This memo records a search for the share of Si replaced by Ge at which Mg2Si (antifluorite) reaches a transverse speed of sound of 4.13 km/s, give or take 0.04 km/s. All runs use LDA in VASP. My runs are limited to 0, 25, 50 and 75 %.

At 75 % the result is 3.92 km/s. I began at one end of the available settings. The value was too low, so the only settings left to try were on one side, and I continued with 25 %. It gave 4.40 km/s.

A linear estimate from the last two points puts the target near 53 %. I ran the closest setting, 50 %, and got 4.14 km/s. This value is acceptable, and I stopped the search.

Below is a summary of each run mentioned so far, kept in the order they were made.

```
share replaced (%)  transverse speed of sound (km/s)
75                                              3.92
25                                              4.40
50                                              4.14
```